## Screening crystals that contain phosphorus for a target density

The aim is to identify, among 9 crystals that contain phosphorus, a crystal whose density is 5.2 g/cm³ within 0.1 g/cm³. Candidates are calculated sequentially with PBEsol, using GPAW.

The following table lists the mean atomic mass, already known, for each candidate.

| candidate | structure | mean atomic mass (u) |
|---|---|---|
| Li4SiPbP4 | Amm2 | 39 |
| Al2In2As3P | Pmm2 | 67 |
| BaSnP2O8 | P-3m1 | 37 |
| In4AsP3 | Amm2 | 78 |
| InBP2 | P-4m2 | 47 |
| Al4AsP3 | Cm | 34 |
| In2PN | R3m | 69 |
| TaNbAsP | Cm | 95 |
| In2AsP | P3m1 | 84 |

Earlier results for crystals that contain phosphorus show that those with a higher mean atomic mass mostly have a higher density. This guides the choice of candidates. Starting with BaSnP2O8, the calculated density is 4.2 g/cm³. Since the value falls short of the target, the search moves to a higher mean atomic mass and takes Li4SiPbP4 (39 u). Its result is 3.5 g/cm³. For Li4SiPbP4, the result departs from the target instead of approaching it. This indicates that the mean atomic mass does not account for everything. The search continues nonetheless. As the result lies below the target, Al2In2As3P is chosen next for its higher mean atomic mass of 67 u. It yields 4.5 g/cm³. A straight line through the last two results places the target at a mean atomic mass of about 87 u. Of the remaining candidates, In2AsP comes closest, at 84 u, and gives 5.2 g/cm³. This meets the target within the tolerance, and the crystal sought is thus identified.